# Search over pressure for a specified basal-plane Drude plasma energy of TiAl3 (I4/mmm)

The aim is to find the pressure that brings the basal-plane Drude plasma energy of TiAl3 (I4/mmm) to 4.51 eV, within a tolerance of 0.01 eV. The calculations are carried out with PBEsol in the unnamed plane-wave code. No settings other than 0, 3, 6 and 9 GPa could be computed in this series.

The initial run at 6 GPa returned 4.46 eV. As the value is too low and the direction is not yet known, a second point was calculated at 9 GPa. The result was 4.51 eV. The target is thus met within the tolerance, and the search concludes.